Which of 10 crystals that contain phosphorus has a mean nearest-neighbour distance within 0.02 Å of 2.28 Å? Candidates are calculated one by one with r2SCAN+D3(BJ) in VASP 6.6.1. Known values of mean atomic mass for all candidates are listed here.

| candidate | structure | mean atomic mass (u) |
|---|---|---|
| AlB4P2N3 | Cm | 17.4 |
| AlSiPS | P3m1 | 29.5 |
| InGeP | P6_3/mmc | 72.8 |
| Zn2PF | P-6m2 | 45.2 |
| In2PN | P-6m2 | 68.7 |
| TaBiP2Cl2 | P-6m2 | 87.1 |
| SnPbP2 | P3m1 | 97.0 |
| Ca3Ag3AsP2 | P-6 | 64.5 |
| La2Be3P4 | P-6m2 | 47.6 |
| GeSn2Pb3P6 | P31m | 93.1 |

In earlier results for crystals that contain phosphorus, the mean atomic mass and the mean nearest-neighbour distance mostly rise together: a higher mean atomic mass comes with a larger mean nearest-neighbour distance. This is used to select candidates.

SnPbP2 is calculated first and gives 2.55 Å. Since the value is above the target, a crystal with a lower mean atomic mass is chosen next. This is InGeP (72.8 u), which gives 2.73 Å. The result for InGeP moved away from the target, against the rule of thumb, so mean atomic mass alone does not decide the outcome. The search continues. To bring the value down, Zn2PF is calculated next, with a lower mean atomic mass of 45.2 u. It yields 2.33 Å. The value exceeds the target, so the search moves to a lower mean atomic mass. AlSiPS, at 29.5 u, gives 2.28 Å. This crystal is the one that was looked for, and the search ends here.